Zr3HfO8 (P1): setting the minimum direct gap by means of biaxial strain in the (001) plane

The question addressed here is which biaxial strain in the (001) plane gives Zr3HfO8 (P1) a minimum direct gap of 3.94 eV, with a tolerance of 0.04 eV. The answer is obtained from PBE calculations in VASP 6.6.1. Calculations are available only at the following settings: -4.5, -3, -1.5 and 0 %.

Starting at -4.5 %, the value obtained is 4.18 eV. At the extreme setting used first, the computed value is too high. The remaining settings lie on a single side, and -1.5 % is taken next. It gives 3.84 eV.

From the last two points, a linear estimate puts the target at roughly -2.4 %. Using -3 %, the nearest available setting, the calculation gives 4.02 eV. No available setting reproduces 3.94 eV within the tolerance. The neighbouring settings -3 % and -1.5 % bracket the target, and the better of them, -3 %, gives 4.02 eV. A straight line through both results reaches the target at approximately -2.3 %.

A complete record of the runs described above, in the order of execution, is given below.

| strain (%) | minimum direct gap (eV) |
|---|---|
| -4.5 | 4.18 |
| -1.5 | 3.84 |
| -3 | 4.02 |